We want the volume per atom of ZnO (wurtzite) at 12.53 Å³, within 0.02 Å³. Calculations with MACE-MPA-0 in MACE tell us which biaxial strain in the (0001) plane achieves this. Runs are available at -1.5, -0.75, 0, +0.75 and +1.5 % and at no other setting, so the answer must be one of these.

Our first setting is 0 %. It gives 12.42 Å³. The last value is too low, and stretching a crystal usually gives it more volume. So we step to +1.5 %, where the calculation returns 12.61 Å³. The last two runs, joined by a straight line, put the target at about +0.87 %. We take +0.75 % as the nearest setting and find 12.52 Å³. With this value inside the tolerance, the search is complete after three runs.